# Minimum direct gap of CdI2 (single layer) as a function of biaxial strain in its plane

The aim was to find the biaxial strain in its plane for which the minimum direct gap of CdI2 (single layer) equals 4.036 eV within 0.009 eV. All runs used GLLB-SC in GPAW. The structures entering these calculations had been optimized with r2SCAN. Calculations are available only at the following settings: -2, -1, 0, +1 and +2 %.

At 0 %, the calculation gives 4.080 eV. As the result lies above the target and a single run does not indicate which way to proceed, we tried -1 %, which gives 4.036 eV. This agrees with the target of 4.036 eV within the tolerance, and the search ends after two runs.